Which biaxial strain in the (001) plane gives V6GeSn (Pm-3) a density of 6.91 g/cm³, within 0.02 g/cm³? We find out by calculation with PBE in VASP 6.6.1. Runs are available only at -3, -1.5, 0, +1.5 and +3 %.

The search starts at 0 %, which gives 7.16 g/cm³. So far the value is too high. We know that stretching a crystal usually lowers its density. The search therefore moves to +1.5 %. The result is 7.05 g/cm³. A straight line through the last two runs reaches the target at about +3.4 %. The nearest available setting is +3 %. It gives 6.92 g/cm³. The target was 6.91 g/cm³. This result lies within the tolerance, so we stop after three runs.